Task: find the pressure at which the density of Zn2SeS (P3m1) reaches 4.985 g/cm³ within 0.010 g/cm³, using r2SCAN+D3(BJ) calculations in the unnamed code. The available settings are 0, 1, 2 and 3 GPa, and no others.

Start at 0 GPa, which gives 4.827 g/cm³. Pressure raises the density. With the value too low, the search moves to 1 GPa, which gives 4.890 g/cm³. The trend is right but too small, so 3 GPa follows and gives 5.011 g/cm³. The results at 1 GPa and 3 GPa bracket the target, so 2 GPa is tried next: 4.952 g/cm³. The target 4.985 g/cm³ lies between the results for 2 GPa and 3 GPa, but neither is within the tolerance. Closest is 3 GPa, with 5.011 g/cm³. A straight line between the two reaches the target at about 2.6 GPa.